Locating a target band gap among crystals that contain zinc

Which of 12 crystals that contain zinc reaches a band gap of 2.95 eV, within 0.07 eV? Each candidate is calculated in turn with mBEEF in VASP. The calculations start from structures relaxed earlier with HSE06. Already known for each candidate is the mean atomic mass, listed as follows.

```
candidate,mean atomic mass (u)
ZnTe (P6_422),96
ZnHgS2 (R3m),83
Zn2Cd2SeS3 (R3m),66
ZnS (P6_3mc),49
ZnSnAsP (P-4),72
ZnHg2PbS4 (R3m),100
ZnSnP2 (I-42d),62
ZnHg2PbTe4 (R3m),148
ZnSnAsP (I2_12_12_1),72
ZnHg2PbSe4 (R3m),124
ZnSnAs2 (I-42d),83
ZnSe (R3m),72
```

In crystals that contain zinc, as earlier results show, the band gap mostly falls as the mean atomic mass rises, being smaller where the mean atomic mass is higher, and the choice follows this. For ZnHg2PbS4, the first candidate, the band gap comes out as 0.88 eV. This result is too low, so a crystal with a lower mean atomic mass is taken next: ZnS, with a mean atomic mass of 49 u. It gives 2.96 eV. This is the crystal in question, and no further candidates need be examined.